The goal is a crystal with a formation energy of -1.5100 eV/atom, within 0.0800 eV/atom, from a pool of 9 crystals that contain tin. Calculations with SevenNet-0, run in SevenNet, check the candidates one by one. For each candidate, the table below gives its mean atomic mass, which is known beforehand.

| candidate | structure | mean atomic mass (u) |
|---|---|---|
| Ba4TiSn3O12 | Im-3m | 57 |
| TiGe2SnO6 | Fm-3m | 41 |
| K2SiSnCO7 | P2_1/m | 29 |
| Si3Ge4Sn | P3m1 | 62 |
| GeSnO3 | Amm2 | 48 |
| V4Co3Sn4 | P3m1 | 78 |
| MgSn2O4 | Imma | 47 |
| CoAu5Sn6 | P-3m1 | 146 |
| TaSn2BiO6 | Pmm2 | 72 |

Earlier results for crystals that contain tin show that those with a higher mean atomic mass mostly have a higher formation energy. This guides the choice of the next candidate.

For GeSnO3, the first candidate, the result is -1.2668 eV/atom. The value is above the target, so the next choice is TiGe2SnO6, with a lower mean atomic mass of 41 u, and it gives -1.4683 eV/atom. This crystal meets the target, and the search stops here.